## Search of crystals of three elements for a given Young's modulus

Target: Young's modulus of 431.29 GPa, tolerance 10.00 GPa, among 13 crystals of three elements. Young's modulus is computed per candidate, using PET-OMat-S in UPET. Earlier calculations supply mean nearest-neighbour distance for all candidates, listed below.

```
candidate          mean nearest-neighbour distance (Å)
NiRuSi4 (P4/nmm)                                  2.39
In3NiAg (P3m1)                                    2.74
Sc2Al3Ni (P-3m1)                                  2.73
TaCo3Cu2 (Cm)                                     2.47
VRuSi (P-62m)                                     2.46
Nb6ZnNi (Pm-3)                                    2.63
HfNb5C5 (Cm)                                      2.16
BaGa4Au3 (P4/mmm)                                 2.77
Sn3Se2S (C2/m)                                    2.97
Ge2Sn3C9 (R3m)                                    1.82
Na3SbSe4 (I-43m)                                  2.74
TaAl2Rh (P4/mmm)                                  2.78
Ti2AlN3 (P-3m1)                                   2.07
```

For crystals of three elements, a larger mean nearest-neighbour distance has mostly gone with a lower Young's modulus in earlier results. That trend steers the selection.

HfNb5C5 is run first and gives 360.62 GPa.

Result too low. Next candidate Ti2AlN3, mean nearest-neighbour distance 2.07 Å, smaller than before. Result 431.32 GPa.

That matches the target of 431.29 GPa, so this crystal is the answer. Search closed after two runs.